We want the pressure at which the volume per atom of Zn4SeS3 (P3m1) reaches 20.25 Å³, within 0.05 Å³. Stillinger-Weber calculations in LAMMPS answer this. Only a fixed set of settings is available: 0, 1.5, 3 and 4.5 GPa.

At 0 GPa the calculation gives 20.60 Å³.
Here pressure lowers the volume per atom. Our result is too high, so 3 GPa is the sensible next step. It yields 19.96 Å³.
Fit a straight line to the last two points. It predicts the target at about 1.6 GPa. At 1.5 GPa, the nearest setting, we obtain 20.25 Å³.
The result is within the tolerance, so no further run is needed.